The question here is at which share of Ti replaced by Hf the entropy at 298 K of TiB2 (P6/mmm) reaches 10.6 J/(K·mol of atoms), within 0.2 J/(K·mol of atoms). We answer it with PBEsol calculations in VASP 6.6.1. Runs can only be done at the following settings: 0, 33.3, 66.7 and 100 %.

Starting at 100 %, we get 13.8 J/(K·mol of atoms). With the first run at one end of the range and its value too high, the remaining choices all lie on one side. Running 66.7 % gives 12.3 J/(K·mol of atoms).

From a straight line through the last two points, the target should be at roughly 29 %. At 33.3 %, the nearest setting, we get 10.7 J/(K·mol of atoms). The target of 10.6 J/(K·mol of atoms) is met within the tolerance, and the search ends here.